**Tuning the mean nearest-neighbour distance of Al2Au (antifluorite) by biaxial strain in the (110) plane**

I now ask what biaxial strain in the (110) plane brings the mean nearest-neighbour distance of Al2Au (antifluorite) to 2.5927 Å, allowing a tolerance of 0.0008 Å. To find out, I carried out a series of PBEsol calculations in GPAW 26.7.0. Calculations are available only at the following settings: -0.8, 0, +0.8 and +1.6 %.

At 0 %, the starting point, the result is 2.6031 Å. The search has so far produced a value that is too high. As stretching a crystal usually moves its atoms apart, the setting to try next is -0.8 %. Its result is 2.5924 Å. The result falls within the tolerance, and two runs were enough to reach it. Interpolation between the calculated points places exactly 2.5927 Å at approximately -0.778 %.